# Choice of share of Te replaced by Se for a set lattice parameter b of ScTe (P6_3/mmc)

The question is at which share of Te replaced by Se the lattice parameter b of ScTe (P6_3/mmc) reaches 6.727 Å, within 0.030 Å. Calculations with r2SCAN in VASP answer it. Runs are available only at the following settings: 0, 25, 62.5, 87.5 and 100 %.

The first run, at 25 %, gives 7.062 Å. This is too high. One run does not show which way to go. A second run at 87.5 % gives 6.726 Å. This is close enough to the target. No further runs are needed.